At what biaxial strain in the (0001) plane does the lattice thermal conductivity at 300 K of ScAlN2 (P3m1) reach 63.2 W/(m K), within 0.8 W/(m K)? We answer this with calculations using PBEsol in VASP 6.6.1. Only the following settings are available for runs: -1.2, 0, +1.2 and +2.4 %.

We begin at 0 % and obtain 68.3 W/(m K). The first value lies above the target. To learn which way to move, we add a run at +2.4 %, giving 58.1 W/(m K). The linear estimate from the last two runs is about +1.2 %. The nearest setting we can use is +1.2 %, and it yields 62.9 W/(m K). The value falls within the tolerance, so no further runs are needed. In all, the search took three runs.